The aim was to find the biaxial strain in the (0001) plane at which the strain normal to the plane of K3Cu3As2 (R-3m) reached -3.5 %, within 0.3 %. Calculations with SevenNet-0 in SevenNet 0.13.0 were used to answer this. Runs were possible only at the following settings: -3, -1.5, +1.5 and +3 %.

A first calculation was made at +1.5 %. The result was -1.5 %. Because a crystal that is stretched in a plane usually gets thinner across it, a result that was too high indicated which side to search next. The workflow ran +3 % and obtained -3.4 %. This was within the tolerance of the target, and the search ended after two runs.